### Crystals of four elements screened for a given elastic constant C33

The task was to find which of 9 crystals of four elements had an elastic constant C33 of 473 GPa, within 10 GPa. The elastic constant C33 was calculated with SOGGA in VASP 6.6.1 for one candidate at a time.

Earlier calculations had given the volume per atom for every candidate. The values were as follows.

| candidate | structure | volume per atom (Å³) |
|---|---|---|
| Mg2GaAgSe4 | I-42m | 24.97 |
| Al4SeC2S | I-4 | 15.70 |
| YSc2InN4 | P4/mmm | 12.34 |
| In4SeC2S | I-4 | 20.87 |
| Zr2SiGeO8 | I-4m2 | 11.29 |
| Hf2SiGeO8 | I-4m2 | 11.05 |
| Zn2BeSeS2 | I-4m2 | 18.25 |
| Mg2AlCuSe4 | I-42m | 23.45 |
| MgZn2SeS2 | I-4m2 | 21.17 |

For crystals of four elements, earlier results had shown that the volume per atom and the elastic constant C33 mostly moved in opposite directions, with a larger volume per atom giving a lower elastic constant C33. We relied on this when choosing.

YSc2InN4 was taken first, and its elastic constant C33 came out at 357 GPa. Because the last result was too low, Hf2SiGeO8, with a smaller volume per atom of 11.05 Å³, was calculated next and gave 478 GPa. This was the crystal we had been looking for, and the search ended there.